Matching the minimum direct gap of GaS (single layer) to a target value through the strain along the line at right angles to a shortest lattice vector under uniaxial stress

Calculations with PBEsol in GPAW 26.7.0 are used to find the strain along the line at right angles to a shortest lattice vector under uniaxial stress at which GaS (single layer) has a minimum direct gap of 2.82 eV, to within 0.01 eV. No settings other than -1.5, -0.75, 0, +0.75 and +1.5 % were considered in the runs.

The first calculation, at +1.5 %, results in 2.60 eV. The first run was made at the extreme setting and gave a value that is too low, so only settings on one side remain. The next run, at +0.75 %, gives 2.68 eV.

A straight line through the last two runs reaches the target at about −0.56 %. The nearest available setting, −0.75 %, gives 2.82 eV. With this, the tolerance is satisfied. In total, three runs were made.